Our aim is to find the pressure at which Rb2KNb3O9 (P3m1) has a minimum direct gap of 2.18 eV, within 0.02 eV. To this end we carry out a series of LDA calculations in the unnamed plane-wave code. Here the choice is limited: a run can be performed at 0, 3, 6 and 12 GPa, and at no other setting.

The search opens with a run at 0 GPa, which gives 2.32 eV. The first run was made at one end of the range of settings, and its value came out too high. Only settings on one side of it are left to try, so we turn next to 6 GPa, which gives 2.12 eV.

If we draw a straight line through the last two results, it meets the target at roughly 4.2 GPa. We therefore run at 3 GPa, the closest setting available, and obtain 2.23 eV. The neighbouring settings 3 GPa and 6 GPa give results on either side of the target of 2.18 eV, yet neither falls within the tolerance. The closer of the two is 3 GPa, with 2.23 eV, and a straight line between the two results would reach the target at about 4.4 GPa.